## Selecting from crystals that contain indium by density of states near the Fermi level

The question is which of 14 crystals that contain indium has a density of states near the Fermi level of 0.44 states/eV per atom within 0.02 states/eV per atom. To answer it, we calculate the density of states near the Fermi level with r2SCAN in VASP, taking the candidates one by one. The table below gives the mean nearest-neighbour distance of every candidate, taken from earlier calculations.

```
candidate              mean nearest-neighbour distance (Å)
GaInPt (half-Heusler)                                2.684
AlIn4Sb4As (R-3m)                                    2.919
In2BSbAs2 (I-4m2)                                    2.471
ZrHfInC (P-6m2)                                      2.496
Al2InPN2 (P3m1)                                      2.048
Ti3In (Cu3Au type)                                   2.939
GaInBi2 (P-4m2)                                      2.810
La2InAu2Ge (P3m1)                                    2.870
Al4InSb4N (R3m)                                      2.470
LiInAuSn (F-43m)                                     2.981
Mn4In5Ni (P4/mmm)                                    2.866
InCuTe2 (R3m)                                        2.644
TaInSe2 (P-6m2)                                      2.693
In2Tl (P6/mmm)                                       3.191
```

Our choice is guided by earlier results for crystals that contain indium, in which a larger mean nearest-neighbour distance mostly went along with a higher density of states near the Fermi level. For the first candidate, ZrHfInC, the density of states near the Fermi level comes to 0.25 states/eV per atom. Since the value is too low, the search turns to a larger mean nearest-neighbour distance, choosing GaInPt (2.684 Å). It gives 0.37 states/eV per atom. If we draw a straight line through the last two results, the target falls at a mean nearest-neighbour distance of roughly 2.794 Å. The closest remaining candidate is GaInBi2, at 2.810 Å, which yields 0.07 states/eV per atom. The result for GaInBi2 moved away from the target, against the rule of thumb, so the mean nearest-neighbour distance is evidently not all that counts. We nevertheless continue the search. To raise the result, a candidate with a larger mean nearest-neighbour distance is selected: In2Tl (3.191 Å), giving 0.48 states/eV per atom. Since the result is too high, LiInAuSn comes next. Its mean nearest-neighbour distance of 2.981 Å is smaller. The calculation gives 0.43 states/eV per atom. The result lies close enough to the target of 0.44 states/eV per atom, and this crystal is therefore the one sought.